What biaxial strain in the (111) plane gives Cs3Rb (Fm-3m) a density of 1.928 g/cm³, within 0.008 g/cm³? CHGNet 0.3.0 calculations in the chgnet package provide the answer. Calculations are available only at -2, -1, 0, +1 and +2 %.

At 0 %, the first run gives 1.896 g/cm³. -1 % comes next and gives 1.931 g/cm³. It was chosen because the value so far is too low and stretching a crystal usually lowers its density. That lies close enough to the target of 1.928 g/cm³, and the search stops here.